For Cd2TeSe (P-6m2), we look for the pressure at which the density comes to 7.463 g/cm³ within 0.030 g/cm³. All runs use PBE and are done in GPAW 26.7.0. Runs can be done at 0, 1.5, 3, 4.5 and 6 GPa, but not at any setting in between or beyond.

The search begins at 0 GPa, with a result of 6.797 g/cm³. The current result is too low. Given that pressure raises the density, the setting 1.5 GPa is the sensible next step, and it yields 6.981 g/cm³.

A linear estimate from the last two runs points to about 5.4 GPa. We use 6 GPa, the nearest setting we can run, and obtain 7.451 g/cm³. This lies within the tolerance, and we stop here after three runs.